Among 16 films that contain nickel, we look for one whose work function equals 4.81 eV, within 0.05 eV, calculating one candidate after another with PBE in GPAW.

Earlier calculations provide the following values of the mean nearest-neighbour distance for the candidates.

| candidate | crystal structure | film | mean nearest-neighbour distance (Å) |
|---|---|---|---|
| SrNi2Ge2(100) | I4/mmm | 6.3 Å | 2.498 |
| CoNiW2(110) | Pmmm | 6.5 Å | 2.577 |
| YHfCoNi(010) | Pmc2_1 | 15.4 Å | 2.571 |
| Co2NiSi6(100) | Immm | 3.8 Å | 2.303 |
| NiCu2(111) | fluorite | 12.7 Å | 2.353 |
| Ga2Ni3Sn2(001) | C2/m | 4.9 Å | 2.473 |
| NiSnAs2(11-20) | R3m | 8.0 Å | 2.455 |
| Ta2Ni(101) | I4/mcm | 9.6 Å | 2.544 |
| NiAs(10-10) | NiAs type | 9.5 Å | 2.397 |
| Co5Ni2(001) | – | 12 Å, Ni at the surface | 2.460 |
| NiPtGe2(010) | Pmc2_1 | 6.1 Å | 2.420 |
| Fe2NiRu(110) | – | 8 Å, Ni at the surface | 2.484 |
| Ni2WMo2(100) | C2/m | 7.9 Å | 2.558 |
| FeNi(010) | P4/mmm | 7.2 Å | 2.448 |
| LiAl2Ni(110) | Heusler | 6.2 Å | 2.530 |
| NiPtGe(100) | I-4m2 | 3.9 Å | 2.382 |

The search draws on earlier results for films that contain nickel, which show that a larger mean nearest-neighbour distance mostly comes with a smaller work function. First, we calculate NiSnAs2(11-20) and obtain 4.32 eV. To bring the result up toward the target, we choose a smaller mean nearest-neighbour distance: NiPtGe(100) with 2.382 Å, giving 4.93 eV. Joining the last two results by a straight line gives a mean nearest-neighbour distance of roughly 2.396 Å. We take NiAs(10-10) (2.397 Å), the nearest candidate left, and obtain 4.84 eV. The search therefore ends with this crystal as the one sought.